On the biaxial strain in the (0001) plane required for a given band gap of C (P6_3/mmc)

At which biaxial strain in the (0001) plane does the band gap of C (P6_3/mmc) come to 3.632 eV, within 0.009 eV? Calculations with r2SCAN, carried out in GPAW, are used to answer this. Only the settings -0.8, 0, +0.8 and +1.6 % are available for the runs.

At 0 %, the first calculation yields 3.576 eV.

The result lies below the target, and one run alone does not indicate the direction of change. A second run at +1.6 % gives 3.692 eV.

A straight line through the last two runs reaches the target at about +0.77 %. The nearest available setting is +0.8 %, which gives 3.638 eV.

This result is acceptable within the tolerance, which ends the search.